Adjustment of pressure to reach a specified shortest interatomic distance for ZrSe2 (CdI2 type)

For ZrSe2 (CdI2 type), the pressure yielding a shortest interatomic distance of 2.672 Å to within 0.003 Å is sought. PBEsol calculations with the unnamed plane-wave code are used for this purpose. Only the settings -2, -1, 0, 0.3, 0.7, 1.5, 3, 7.5 and 10 GPa were accessible to the calculations.

A value of 2.655 Å results from the initial calculation at 0 GPa.

The value obtained so far was too low. Since pressure usually brings the atoms closer together, the search was moved to −1 GPa, where 2.663 Å was obtained.

From a straight line through the two most recent results, the target is expected at about −2.13 GPa. At −2 GPa, the nearest available setting, 2.671 Å is obtained.

With 2.671 Å at −2 GPa, the target is reached. In total, three runs were required.